Using the unnamed code with r2SCAN, we look for the biaxial strain in the (100) plane at which the in-plane stress of TiTaN (P4/nmm) comes to 1.7 GPa, to within 0.4 GPa. Sampling is restricted to -1, -0.5, +0.5 and +1 %, with nothing in between.

With -0.5 % as the starting point, the value is -1.7 GPa. It is known that more stretching needs more tensile stress. With the current value too low, that points to +1 %, and the run there gives 3.6 GPa. A straight line through the last two runs reaches the target at about +0.46 %. The nearest available setting, +0.5 %, gives 1.8 GPa. The target of 1.7 GPa is met within the tolerance, and the search is complete after three runs.